For GaNi2Bi (Pmc2_1), the strain along [001] under uniaxial stress giving a volume per atom of 16.355 Å³, within 0.010 Å³, was sought. The runs used PET-MAD-S 1.6 in UPET 0.3.1. Runs were available for -2.4, -1.2, 0, +1.2 and +2.4 %, and only for these.

Starting at +2.4 %, the calculation returned 16.416 Å³. +1.2 % was run next and gave 16.361 Å³. It lay on the side indicated by physics, since stretching a crystal usually gives it more volume and the value so far had been too high. The result lay within the tolerance of the target, so no further runs were made.